# A target change in volume per atom among point defects in crystals that contain arsenic

A change in volume per atom of -1.7 %, to within 0.2 %, is wanted from among 12 point defects in crystals that contain arsenic. The change in volume per atom is worked out in VASP with PBE, one crystal at a time.

From earlier calculations, the candidates have the following values of distance to the site's neighbours.

```
candidate   crystal structure                      defect  mean distance to neighbours (Å)
AlGa5Sb5As                 Cm                    6.67% Sn                             2.82
In6AsP5                    Cm  Si-doped, cell of 24 atoms                             2.59
ZrHfAs2                 P-6m2   P-doped, cell of 32 atoms                             2.74
AlInBiAs                 P3m1  Be-doped, cell of 36 atoms                             2.49
AlGaInAs3                P3m1                      25% Zn                             2.49
Ga4SbAsP2                P3m1  Si-doped, cell of 32 atoms                             2.40
Al3AsP2                  C222                      25% Se                             2.56
Ga3SbAs2                I-4m2  Zn-doped, cell of 30 atoms                             2.50
In2AsP                    R3m  Zn-doped, cell of 28 atoms                             2.46
In4Sb3As                P-43m  Si-doped, cell of 32 atoms                             2.64
Al2SbAs                 P-4m2  In-doped, cell of 32 atoms                             2.74
AlGa5As6                 P3m1  Hg-doped, cell of 36 atoms                             2.63
```

Among point defects in crystals that contain arsenic, a larger distance to the site's neighbours has mostly gone with a larger change in volume per atom in earlier results. The search uses this as a guide, within point defects in crystals that contain arsenic.

The search starts with AlGa5Sb5As with 6.67% Sn, whose change in volume per atom comes out at 1.8 %.

Above the target, so the search moves to a smaller distance to the site's neighbours. Zn-doped Ga3SbAs2, with 2.50 Å, gives -1.0 %.

Linear estimate from the last two results: a distance to the site's neighbours of about 2.42 Å. The closest remaining candidate is Si-doped Ga4SbAsP2, at 2.40 Å. It gives -2.4 %.

On a linear estimate the target needs a distance to the site's neighbours of about 2.45 Å. Among the remaining candidates, Zn-doped In2AsP is closest at 2.46 Å. Its result is -2.4 %.

That is too low, so next comes a crystal with a larger distance to the site's neighbours: Be-doped AlInBiAs, at 2.49 Å. It gives -1.6 %.

That result meets the target of -1.7 %, and the search stops after five runs.